Solution: choosing one of the sheets that contain bismuth by its ionisation energy

I want to find, among 12 sheets that contain bismuth, one with an ionisation energy of 5.947 eV within 0.090 eV. Each candidate is calculated separately with PBE in GPAW. I did not relax the structures again, as this had been done beforehand with PBEsol. Earlier calculations give the band gap of each candidate, as listed below.

```
candidate    band gap (eV)
BiSbTe2S               0.8
KBiCl4                 2.7
BiSb3Te2Se4            0.9
CdBiS2Cl               1.3
CdBiClO2               3.2
AgBiCl4                1.5
BiSb3Se2S4             0.8
NaBiCl4                2.8
Bi6Te6Se2S             0.9
MgBi2Se4               1.0
Bi3SbTeSe5             0.8
Bi2Sb4Te9              0.7
```

Earlier results for sheets that contain bismuth show that those with a larger band gap mostly have a higher ionisation energy. I use this to choose the next candidate.

The first candidate is NaBiCl4. Its ionisation energy is 7.518 eV. The value is too high, so the next candidate is CdBiS2Cl, with a smaller band gap of 1.3 eV. It yields 5.902 eV. With this I have found the crystal for the target of 5.947 eV after two runs.